At which pressure does the density of H2C5S2BrN2 (P2_1/c) reach 2.159 g/cm³, within 0.020 g/cm³? Calculations with rVV10 in the unnamed plane-wave code answer this. The data set covers 0, 1, 2, 3 and 4 GPa and no other settings.

The first run, at 2 GPa, gives 2.398 g/cm³. Because pressure raises the density, a value that is too high calls for a move to 0 GPa. The run with 0 GPa gives 2.168 g/cm³. This is close enough to 2.159 g/cm³. The search is complete.